Crystals of space group Im-3m that contain nickel: a search by lattice parameter a

Goal: a lattice parameter a of 9.15 Å, within 0.05 Å. Candidates: 16 crystals of space group Im-3m that contain nickel. Method: PBE+U in VASP, one candidate per run.

Each candidate's mean atomic mass is known in advance. It is given below.

| candidate | mean atomic mass (u) |
|---|---|
| Eu3Ni6Au2 | 109.3 |
| Gd4Ga6NiSi6 | 75.0 |
| Li2Eu3Ni6 | 74.7 |
| K4Fe3NiF12 | 30.5 |
| Na4ZnNi3F12 | 28.1 |
| Eu3Al2Ni6 | 78.4 |
| Gd6Cd4Ni13 | 93.7 |
| Gd3Ga2Ni6 | 87.6 |
| Cs4Co3NiF12 | 49.8 |
| Eu3Ni6Si2 | 78.6 |
| Gd3Mg2Ni6 | 79.3 |
| Cs4Fe3NiF12 | 49.3 |
| Rb4ZnNi3F12 | 40.6 |
| K4MgNi3F12 | 29.2 |
| Gd4Ni6IrSi6 | 78.9 |
| Ni3NF12 | 26.1 |

We choose by mean atomic mass. For crystals of space group Im-3m that contain nickel, a higher mean atomic mass has mostly gone with a larger lattice parameter a. We begin with Li2Eu3Ni6 and get 9.02 Å. The value is too low. A higher mean atomic mass should help, so we try Gd3Mg2Ni6 (79.3 u). It gives 9.11 Å. So this is the crystal we wanted. It meets 9.15 Å.